Take 12 point defects in crystals that contain selenium. We look for a change in volume per atom of -1.72 %, with a tolerance of 0.20 %. We calculate one crystal after another with PBE+D3(BJ) in GPAW.

First, the known values. Earlier calculations give each candidate's distance to the site's neighbours, as listed here.

| candidate | crystal structure | defect | mean distance to neighbours (Å) |
|---|---|---|---|
| Mo4Te5Se3 | Pm | 12.5% In | 2.898 |
| GaInSe2 | P-3m1 | 25% Fe, −1.2% biaxial strain in the (0001) plane | 2.300 |
| V2SeS3 | P3m1 | Br-doped, cell of 24 atoms | 2.551 |
| Ga4Se3S | P3m1 | 6.25% Zn, +2% biaxial strain in the (0001) plane | 2.399 |
| Sn5Se9S | P3m1 | Sb-doped, cell of 45 atoms | 2.941 |
| Hf5Se8S2 | P3m1 | 12.5% Sb | 3.016 |
| TaSeS | P3m1 | 25% As | 2.779 |
| Sb2Te2Se | Cm | 25% I | 3.225 |
| Ga4SeS3 | P3m1 | C-doped, cell of 32 atoms | 1.977 |
| GaSe | P6_3/mmc | Si-doped, −0.8% biaxial strain in the (0001) plane, cell of 32 atoms | 2.390 |
| TaMoSeS3 | P3m1 | In-doped, cell of 24 atoms | 2.582 |
| WMoSe4 | P-6m2 | 25% Cl, +0.75% biaxial strain in the (0001) plane | 2.600 |

Earlier results give us a hint for point defects in crystals that contain selenium. Those with a larger distance to the site's neighbours mostly have a larger change in volume per atom as well. We let this guide the choice.

The first candidate is Br-doped V2SeS3. Its change in volume per atom comes out at 1.91 %. That is too high. So we want a crystal whose distance to the site's neighbours is smaller. We take C-doped Ga4SeS3, with a distance to the site's neighbours of 1.977 Å. It gives -2.43 %. The value is below the target. Next comes a crystal with a larger distance to the site's neighbours: GaInSe2 with 25% Fe, at 2.300 Å. Its result is -5.54 %. The rule of thumb fails for GaInSe2 with 25% Fe. Its result is further from the target. The distance to the site's neighbours is only part of the picture. We fell short. So we pick Ga4Se3S with 6.25% Zn, which has a larger distance to the site's neighbours of 2.399 Å. The result is -1.65 %. That result falls inside the tolerance. The search ends here with this crystal, after four runs.